This search finds the biaxial strain in its plane that brings the ionisation energy of SnS2 (single layer) to 6.92 eV, with a tolerance of 0.02 eV. All runs were done with r2SCAN in VASP 6.6.1. For this question, the choice is limited to -2.4, -1.2, 0, +1.2 and +2.4 %, since those are the only settings at which runs are possible.

At +2.4 %, the result is 7.28 eV. Starting from an extreme setting, the first result was too high. Settings on that side are exhausted by definition, so we move inward to +1.2 %. The result there is 7.21 eV. Drawing a straight line through the last two results, the target falls at about −3.8 %. The nearest setting we can use is −2.4 %. It gives 6.91 eV. That result is close enough to the target, and the search ends.